Target bulk modulus search in crystals that contain gallium

Sought here is a crystal among 16 crystals that contain gallium with a bulk modulus of 217.3 GPa, within 7.0 GPa. Values come from r2SCAN in the unnamed plane-wave code, one candidate at a time.

Known values of the formation energy, from earlier calculations, for each candidate:

| candidate | formation energy (eV/atom) |
|---|---|
| Ga6P5N (P31m) | -0.47 |
| GaSb (rock salt) | 0.06 |
| Ta3GaRu2 (P4/mmm) | -0.27 |
| AlGa2In3As6 (P31m) | -0.41 |
| Ga2AsP (Pmn2_1) | -0.49 |
| GaBP2 (R3m) | -0.23 |
| TaGaO4 (I4_1/amd) | -2.57 |
| GaInTe3 (P6_3/mmc) | -0.18 |
| Ba2GaSbO6 (P4/mmm) | -2.39 |
| AlGaAu (R-3m) | -0.35 |
| ScGaO3 (P6_3cm) | -2.98 |
| Ga3InSbP3 (R3m) | -0.34 |
| LiGa2 (fluorite) | 0.01 |
| AlGa2InO6 (R3) | -2.28 |
| Al2GaInSb4 (Pmm2) | -0.24 |
| Ga2InCuO4 (P-6m2) | -1.58 |

Earlier results for crystals that contain gallium show that those with a higher formation energy mostly have a lower bulk modulus. This guides the choice.

1. The first candidate is Al2GaInSb4, and its bulk modulus comes out as 52.0 GPa.
2. With the value too low, TaGaO4 is tried next for its lower formation energy of -2.57 eV/atom. Result: 257.6 GPa.
3. From the last two results, a straight line points to a formation energy near -2.11 eV/atom. Running AlGa2InO6, at -2.28 eV/atom, gives 217.5 GPa.

The search ends here, after three runs: this crystal meets the target, 217.3 GPa.